## Finding the pressure that gives MnBr2 (C2/m) a set lattice parameter c

Which pressure gives MnBr2 (C2/m) a lattice parameter c of 6.0081 Å, within 0.0080 Å? Runs with vdW-DF-C09 in SIESTA 5.4.2 settle it. No setting other than 0, 0.5, 1 and 1.5 GPa can be run.

We start at 0.5 GPa and obtain 6.0535 Å.

So far the result is too high, and pressure usually shortens the lattice parameters. The search therefore moves to 1 GPa and obtains 6.0049 Å. The result is close enough to 6.0081 Å, and the search ends here.